Using UPET and PET-MAD-S 1.6, the maximum zone-centre phonon frequency without LO shift is calculated for candidates from a set of 13 crystals that contain silicon, one at a time, until a value within 20.00 cm⁻¹ of 720.73 cm⁻¹ is found.

Candidates and their known mean atomic mass:

```
candidate,structure,mean atomic mass (u)
ZnSiBi2,P3m1,127.86
Si4Ge4PbC,Cm,62.21
Zr4SiC3,P6_3/mmc,53.63
Si3GeO8,Cmmm,23.74
Si3Sn,Fmm2,50.74
CaSiF6,Fm-3m,22.77
Si2GeSn,Pmm2,61.88
ZnAgSi,P-6m2,67.11
Si3SnSe8,P-4,69.56
MgTi11Si8,P4/m,38.78
TaNbSi2,P-6m2,82.51
Si4SnC5,R3m,29.11
SiGe3,P-4m2,61.49
```

Earlier results for crystals that contain silicon show that those with a higher mean atomic mass mostly have a lower maximum zone-centre phonon frequency without LO shift. This guides the choice of candidates.

Starting with Si3SnSe8, the calculation yields a maximum zone-centre phonon frequency without LO shift of 462.17 cm⁻¹. The value is too low. MgTi11Si8, with its lower mean atomic mass of 38.78 u, is calculated next and yields 444.73 cm⁻¹. For MgTi11Si8, the deviation from the target increased, against the expected tendency. This shows that mean atomic mass is not the only factor. The search proceeds. To raise the result, CaSiF6 is chosen, whose mean atomic mass is lower (22.77 u). Its value is 711.73 cm⁻¹. This crystal is the one sought, and the search ends.